Search over pressure for a chosen elastic constant C12 of AlNi (CsCl type)

The question is which pressure brings the elastic constant C12 of AlNi (CsCl type) to 172.8 GPa, within 2.0 GPa. Each run uses PBEsol in Quantum ESPRESSO. The search is limited to runs at 0, 2.5, 5 and 7.5 GPa.

At 0 GPa, the result is 149.1 GPa.
The first run used the extreme setting and gave a value that is too low, so only settings on one side remain. The next is 2.5 GPa, which gives 159.3 GPa.
The last two runs, joined by a straight line, point to about 5.8 GPa. 5 GPa is the closest available and gives 169.5 GPa.
The step helped but fell short. A run further on, at 7.5 GPa, yields 178.3 GPa.
The search ends without a match. The target of 172.8 GPa falls between the results for 5 GPa and 7.5 GPa, both outside tolerance. 5 GPa comes closest with 169.5 GPa, and linear interpolation puts the target at about 5.9 GPa.

The runs above, in sequence:

| pressure (GPa) | C12 (GPa) |
|---|---|
| 0 | 149.1 |
| 2.5 | 159.3 |
| 5 | 169.5 |
| 7.5 | 178.3 |